**Looking through crystals of three elements for a given elastic constant C11**

Which of these 11 crystals of three elements has an elastic constant C11 of 288 GPa, within 10 GPa? The elastic constant C11 is calculated for one candidate at a time with SevenNet-0 in SevenNet 0.13.0. For reference, the table below gives the mean nearest-neighbour distance of the candidates, taken from earlier calculations.

```
candidate         structure  mean nearest-neighbour distance (Å)
AgAu2Bi               F-43m                               3.0145
Ga2Cd3O6                R3m                               2.0966
Si7GeC8                P3m1                               1.9018
Ba2CuSe3                P-6                               2.6008
LaFeS3     cubic perovskite                               2.4451
GaCuO2                  R3m                               1.9105
CaMnS2                  R3m                               2.4901
Mg2CdCu             Heusler                               2.8754
Al2WMo5               P-4m2                               2.5588
KInIr          half-Heusler                               2.9546
Sr4Te3Se              Pm-3m                               3.3130
```

Among crystals of three elements, a larger mean nearest-neighbour distance has mostly gone with a lower elastic constant C11 in earlier results. That guides the choice here. The search opens with Si7GeC8, whose elastic constant C11 is 379 GPa. The result is too high. We move to Ga2Cd3O6, whose mean nearest-neighbour distance is larger at 2.0966 Å, and get 125 GPa. By a linear estimate, the target needs a mean nearest-neighbour distance of about 1.9716 Å. Among the remaining crystals, GaCuO2 is closest at 1.9105 Å. Its result is 151 GPa. The search stops here without a match. Going by the results so far and the rule behind the search, the crystal we want should have a mean nearest-neighbour distance between 1.9018 Å and 1.9105 Å, but none of the untried candidates falls in that range. The closest result was for Si7GeC8, at 379 GPa.